Calculations with PBEsol in Quantum ESPRESSO show at which pressure the volume per atom of Ta6CN5 (P2/m) comes to 10.540 Å³, within 0.009 Å³. The calculations can be done at 0, 1.5, 3 and 6 GPa only.

At 0 GPa, the first run yields 10.557 Å³. The value so far is too high. It is known that pressure lowers the volume per atom. The next run therefore used 1.5 GPa and gave 10.512 Å³. Two neighbouring settings, 0 GPa and 1.5 GPa, bracket the target of 10.540 Å³. Their results both fall outside the tolerance. No other settings lie between them. The best is 0 GPa, with 10.557 Å³. Interpolating in a straight line gives about 0.6 GPa.